Using PET-OMat-S in UPET 0.3.1, the Young's modulus is calculated for candidates from a set of 14 crystals of space group Pm, one after another, until one reaches 27.71 GPa within 6.00 GPa.

Earlier calculations give the mean nearest-neighbour distance of each candidate, as listed in the following table.

| candidate | mean nearest-neighbour distance (Å) |
|---|---|
| HfGe5N8 | 1.8666 |
| Al2GaIn | 2.8549 |
| Co3PdSi4 | 2.3003 |
| Ni3MoSi2Ge2 | 2.3837 |
| Al3In3Co2CuAu | 2.5301 |
| Pd4Si3Ge | 2.4686 |
| Zn4TeSe2S | 2.4474 |
| CaY2Te3Se | 2.9987 |
| FeCoSb2PS | 2.3490 |
| TaNbC | 2.1929 |
| FePd3B4 | 1.9985 |
| Ni4PtGe3 | 2.3800 |
| MnAl5Co2CuPt | 2.5091 |
| CoNi5Cu2 | 2.4648 |

Among crystals of space group Pm, a larger mean nearest-neighbour distance has mostly gone with a lower Young's modulus in earlier results, and the search makes use of this. Starting with TaNbC, the search obtains a Young's modulus of 261.38 GPa. The result lies above the target, so the search turns to Al2GaIn, whose mean nearest-neighbour distance of 2.8549 Å is larger. Its calculated value is 26.22 GPa. This crystal meets the target of 27.71 GPa within the tolerance, and the search ends after two runs.